The question addressed here is at which biaxial strain in its plane the mean nearest-neighbour distance of VNi3Te8 (single layer) reaches 2.5518 Å, within 0.0006 Å, and it is answered by PBEsol calculations in the unnamed plane-wave code. Calculations are available only at 0, +0.75, +1.5 and +2.25 %, so the answer can be given only in terms of these settings.

Starting at 0 %, the first run returns 2.5457 Å. The value obtained so far is too low, and since stretching a crystal usually moves its atoms apart, the next run was placed at +1.5 %, which gave 2.5534 Å. The target therefore lies between the results at 0 % and +1.5 %, so the next run is made at +0.75 %, between the two, and gives 2.5505 Å. Since the target of 2.5518 Å falls between the results at +0.75 % and +1.5 %, two adjacent settings, and neither is within the tolerance, the search concludes without a match. The nearer of the two is +0.75 %, which gave 2.5505 Å, and a linear interpolation suggests that the target would be reached near +1.09 %.